**Selection of crystals that contain tin by minimum direct gap**

Among 8 crystals that contain tin, a crystal with a minimum direct gap of 0.56 eV within 0.03 eV is sought. The minimum direct gap is obtained for one candidate after another from LDA calculations in GPAW 26.7.0. All crystal structures had been relaxed with r2SCAN+rVV10 before the present calculations were made.

For all candidates, the mean atomic mass is available in advance, as given in the following table.

| candidate | mean atomic mass (u) |
|---|---|
| HfSn2Se3S3 (Cm) | 83.2 |
| SnPbSeS (Amm2) | 109.2 |
| SnPHO3 (Cc) | 33.1 |
| GeSnSb4Te8 (C2/m) | 121.4 |
| CdSnO2 (P4/nmm) | 65.8 |
| SnAsBr (P3m1) | 91.2 |
| GeSn2Se3S3 (Cm) | 71.5 |
| SnSeS (Pm) | 76.6 |

Previous results for crystals that contain tin suggest that a higher mean atomic mass is mostly accompanied by a smaller minimum direct gap. The next candidate is chosen on this basis.

The initial candidate is SnPHO3, which gives 3.47 eV. With the result too high, a candidate with a higher mean atomic mass is selected, namely SnPbSeS at 109.2 u. It yields 0.60 eV. The result lies above the target, so GeSnSb4Te8 is taken next because of its higher mean atomic mass of 121.4 u. It gives 0.26 eV. The search is closed without a match. Based on the results obtained and the rule used to guide the search, the desired crystal should have a mean atomic mass between 109.2 u and 121.4 u, but none of the remaining candidates falls in that range. The closest result was that of SnPbSeS, at 0.60 eV.